Locating a crystal with a chosen volume per atom among crystals that contain calcium

Our target is a volume per atom of 28.057 Å³, within 0.700 Å³, among 11 crystals that contain calcium. Candidates are calculated one at a time with PBEsol in VASP.

The table below gives the mean atomic mass of each candidate, which is known beforehand.

| candidate | structure | mean atomic mass (u) |
|---|---|---|
| Ca4PdO6 | R-3c | 33.0 |
| Ca2FeCoO6 | Fm-3m | 29.1 |
| CaCd3F8 | Pm-3m | 44.1 |
| CaZrO3 | P4mm | 35.9 |
| CaO2 | I4/mmm | 24.0 |
| CaHf2Pb2 | P4/nmm | 162.3 |
| Rb2CaZnF6 | P4/mmm | 39.0 |
| Ca4CI4 | I4/mmm | 75.5 |
| Ca2ScSbO6 | P4/mmm | 34.3 |
| BaCa3O4 | C2/m | 40.2 |
| CaHgGeSb2 | P-6m2 | 111.4 |

We are guided by earlier results for crystals that contain calcium, in which a higher mean atomic mass mostly came with a larger volume per atom.

The first candidate is CaCd3F8, with a volume per atom of 13.163 Å³. Since the value is too low, the next candidate should have a higher mean atomic mass. We chose CaHgGeSb2, with 111.4 u, and found 29.790 Å³. Since the value is too high, the next candidate should have a lower mean atomic mass. We chose Ca4CI4, with 75.5 u, and found 28.374 Å³. This is close enough to 28.057 Å³ to satisfy the tolerance, and we take this crystal as the result.